This search runs through 12 crystals of space group P-6m2, one calculation at a time, until one has a formation energy of -2.09 eV/atom, within 0.08 eV/atom. All calculations use PBE in the unnamed code.

Here is the mean nearest-neighbour distance for each candidate, as found in earlier calculations.

```
candidate    mean nearest-neighbour distance (Å)
Ba3BiP                                    3.2182
YGaIn2O6                                  2.1033
In3Cu5                                    2.5664
Sc2Ni2N3Cl3                               2.1494
NaAl2CuO4                                 1.9367
ZnPd4Pb                                   2.6586
CaZnO2                                    2.1883
TiNbInC                                   2.3726
Pd2SnBi                                   2.8066
CoCu2Se3                                  2.3609
ZnCdO2                                    2.1477
Fe7Sn4                                    2.5270
```

Among crystals of space group P-6m2, a larger mean nearest-neighbour distance has mostly gone together with a higher formation energy in earlier results, and the search makes use of this.

The first candidate is CoCu2Se3, whose formation energy comes out at -0.04 eV/atom. The last result lies above the target, which calls for a smaller mean nearest-neighbour distance. The candidate NaAl2CuO4, at 1.9367 Å, yields -2.13 eV/atom. The target of -2.09 eV/atom has now been reached closely enough, and this crystal ends the search after two runs.